Crystals that contain silicon screened for a target volume per atom

A crystal with a volume per atom of 9.890 Å³ (tolerance 0.600 Å³) is sought among 14 crystals that contain silicon. Each candidate is calculated in turn, using HSE06 in VASP. The mean atomic mass, already known, is listed for each candidate:

| candidate | structure | mean atomic mass (u) |
|---|---|---|
| Hf3Si3N8 | C2 | 52 |
| ZrSiO4 | I4_1/amd | 31 |
| BaSiO3 | cubic perovskite | 43 |
| SrAu2SiS4 | I222 | 80 |
| CoSiGe | P4/nmm | 53 |
| SiGe | P-6m2 | 50 |
| Be2SiSnSb4 | I-4 | 81 |
| Ag2HgSiTe3Se | Cm | 113 |
| Si7Ge | Pmm2 | 34 |
| In2CdSiAs4 | I-42m | 84 |
| SiC | wurtzite | 20 |
| Cu2HgSiS4 | I-42m | 61 |
| HfSiO4 | I4_1/amd | 45 |
| SiO2 | I-42d | 20 |

In earlier results for crystals that contain silicon, the volume per atom is mostly larger where the mean atomic mass is higher. This was taken as a guide for the search among crystals that contain silicon.

Be2SiSnSb4 is calculated first: 26.083 Å³.

Above target, hence a candidate with a lower mean atomic mass: SiC (mean atomic mass 20 u) gives 10.267 Å³.

This crystal is the one sought, and the search ends here.